This part of the data set asks at which biaxial strain in the (111) plane the density of ZrN (rock salt) reaches 7.181 g/cm³, within 0.010 g/cm³. The answer comes from calculations with LAK in VASP. Within this data set, results can only be looked up at -2.4, -1.6, -0.8 and 0 %.

The first setting tried is 0 %, and the result is 7.047 g/cm³. Because stretching a crystal usually lowers its density, a value that is too low tells us which side to search next. The next setting is −0.8 %, with a result of 7.110 g/cm³. A linear estimate from the last two runs gives about −1.70 %. The next run is therefore at −1.6 %, the nearest available setting, and the result is 7.178 g/cm³. Since this falls within the tolerance, the search is complete.